Searching among films with (0001) faces for a chosen ionisation energy

The target is an ionisation energy of 7.64 eV, with a tolerance of 0.10 eV, and the candidates are 14 films with (0001) faces. Their ionisation energy is calculated one by one with HSE06@PBE in GPAW 26.7.0. All structures entering these calculations had previously been relaxed with PBEsol. Earlier calculations provide the band gap of each candidate, and the table below summarises them.

| candidate | crystal structure | film | band gap (eV) |
|---|---|---|---|
| Y2O3(0001) | P-3m1 | 11.6 Å | 5.914 |
| Si7Se2O12(0001) | – | 13 Å, Se at the surface | 3.623 |
| In2S3(0001) | R-3c | 5.9 Å | 2.280 |
| Rb3Sb(0001) | P6_3/mmc | 11.1 Å | 0.753 |
| CaMg2Bi2(0001) | P-3m1 | 22.8 Å | 1.242 |
| SiGe(0001) | P6_3/mmc | 6.4 Å, H-capped | 2.111 |
| La2O3(0001) | P-3m1 | 18.1 Å | 5.651 |
| Mg2Pt3O8(0001) | R-3m | 4.8 Å | 3.408 |
| Lu2S3(0001) | R-3c | 6.0 Å | 2.800 |
| CaZn2Sb2(0001) | – | 8 Å, Zn at the surface | 0.901 |
| AlGaO3(0001) | R-3 | 4.4 Å | 4.561 |
| Se2C5O8(0001) | – | 8 Å, Se at the surface | 2.644 |
| MgSnO3(0001) | R-3 | 9.4 Å | 4.685 |
| Sr3GaN3(0001) | P6_3/m | 13.4 Å | 1.581 |

The choice was guided by a trend seen in earlier results for films with (0001) faces, namely that a larger band gap mostly comes with a higher ionisation energy.

For Lu2S3(0001), the first candidate, the ionisation energy is 5.42 eV. This is too low, so a crystal with a larger band gap is tried next: La2O3(0001), whose band gap is 5.651 eV. It gives 6.57 eV. With the result too low, Y2O3(0001) is chosen next for its larger band gap of 5.914 eV. It gives 7.58 eV. This value meets the target within the tolerance, so this crystal is the one being looked for.